Searching crystals of space group Pna2_1 for a wanted formation energy

We search 12 crystals of space group Pna2_1 for a formation energy of -0.27 eV/atom, allowing 0.02 eV/atom either way. One candidate at a time, the formation energy is calculated with PET-OMat-S in UPET.

For each candidate, the mean nearest-neighbour distance is already known from earlier calculations. The values are collected in the following table.

```
candidate,mean nearest-neighbour distance (Å)
MgSiP2,2.325
CdSb2,2.852
VWC,2.045
MgSiSb2,2.656
MgGeAs2,2.502
WMoC,2.112
CdP2,2.315
MgGeSb2,2.718
TiWC,2.105
ScAlN2,1.946
MgGeP2,2.391
MgGeN2,1.929
```

Earlier results show that, for crystals of space group Pna2_1, the formation energy is mostly higher where the mean nearest-neighbour distance is larger. This is the rule we use to pick candidates. The first candidate is MgSiP2, and its formation energy comes out at -0.43 eV/atom. That is too low, so next we take a crystal with a larger mean nearest-neighbour distance: MgGeP2, whose mean nearest-neighbour distance is 2.391 Å. It gives -0.33 eV/atom. A straight line through the last two results puts the target at a mean nearest-neighbour distance of about 2.431 Å. Of the candidates left, MgGeAs2 comes nearest (2.502 Å), and it gives -0.26 eV/atom. With that, this crystal meets the target of -0.27 eV/atom, and no further candidates need checking.